For BaTeCNCl (P2_1/m), the biaxial strain in the (100) plane was sought at which the minimum direct gap equalled 3.55 eV to within 0.02 eV. The minimum direct gap was calculated with mBJ using VASP 6.6.1. Structural relaxation had been carried out separately, with PBE, prior to these calculations. No settings other than -1.2, 0, +1.2 and +2.4 % could be used for the runs.

At 0 %, the initial calculation yielded 3.34 eV. The result fell short of the target. With only one run, the direction of change was not yet known, so a further run was made at +2.4 %, which gave 3.55 eV. The value was within the tolerance, so the search concluded after two runs.